### A search among crystals that contain tellurium for a given formation energy

We calculate the formation energy of 11 crystals that contain tellurium one after the other with PBEsol in VASP, until a value lies within 0.04 eV/atom of -0.38 eV/atom. The mean atomic mass of each candidate, known beforehand, is listed here.

```
candidate     structure  mean atomic mass (u)
GaCuTeS            Amm2                 73.23
Mn2GaAgTe4        I-42m                 99.73
HgTe             P6_422                164.09
SrPdTe           I4_1md                107.21
TlFe3Te3         P6_3/m                107.82
ZnAgAuGeTe4          P2                119.16
In2Cu2TeSeS2         P1                 78.43
ZnCu2GeTe4        I-42m                 96.94
Ta3Te2Se          P-6m2                146.17
Zn2AlCuTe4         Ama2                 91.46
SnTeO4             Pnma                 51.72
```

For crystals that contain tellurium, earlier results indicate that the formation energy is mostly higher where the mean atomic mass is higher. The choice of candidates follows this trend. The search begins with ZnAgAuGeTe4, which gives -0.10 eV/atom. The result exceeds the target. Moving to a lower mean atomic mass, we take Zn2AlCuTe4 (91.46 u), which gives -0.33 eV/atom. From a straight line through the last two points, the target lies at a mean atomic mass of about 85.44 u, so In2Cu2TeSeS2, the nearest remaining candidate at 78.43 u, is next and gives -0.37 eV/atom. This crystal fits the requirement within the tolerance, which completes the search after three runs.